# Finding the pressure that sets the lattice parameter c of Na3LiZn2S4 (Imm2)

This search looks for the pressure at which Na3LiZn2S4 (Imm2) has a lattice parameter c of 11.04 Å, within 0.06 Å. Each run uses SevenNet-0 in SevenNet 0.13.0. Runs are available only at 0, 5, 10 and 20 GPa.

At 0 GPa, the first run gives 11.94 Å.

So far the result is too high. Because pressure usually shortens the lattice parameters, the search moved to 10 GPa. That run gave 11.03 Å.

No further runs are needed. The tolerance is met.

Interpolation between the runs puts an exact 11.04 Å at about 9.89 GPa.